## Selection among crystals of three elements by density

Problem: from 10 crystals of three elements, find a crystal with a density of 11.336 g/cm³ (tolerance 0.300 g/cm³). The density is computed with PBEsol in SIESTA 5.4.2 for one candidate at a time. For all candidates the mean atomic mass is known in advance:

| candidate | structure | mean atomic mass (u) |
|---|---|---|
| YZnIn | Imma | 89.70 |
| CaSO4 | Cmcm | 22.69 |
| Hf3NbO8 | I-42m | 63.03 |
| MgMnO3 | I4/mcm | 25.45 |
| LiOsO3 | R-3c | 49.03 |
| AlCoW | P3_112 | 89.92 |
| Mg6PdSb | Amm2 | 46.75 |
| Hf3TiW8 | R3m | 171.17 |
| ZnCo2Si | P4/mmm | 52.83 |
| SiGe2Sn | Cm | 73.01 |

The choice is guided by a trend seen in earlier results for crystals of three elements: where the mean atomic mass is higher, the density is mostly higher.

The calculation for Hf3TiW8, the first candidate, gives a density of 16.020 g/cm³. A candidate with a lower mean atomic mass should bring the value down. The next one is YZnIn, whose mean atomic mass is 89.70 u, and it gives 7.001 g/cm³. Since the value falls short of the target, we turn to a crystal with a higher mean atomic mass, AlCoW (89.92 u). Its result is 11.265 g/cm³. This matches the target of 11.336 g/cm³ within the tolerance. The crystal sought has been found.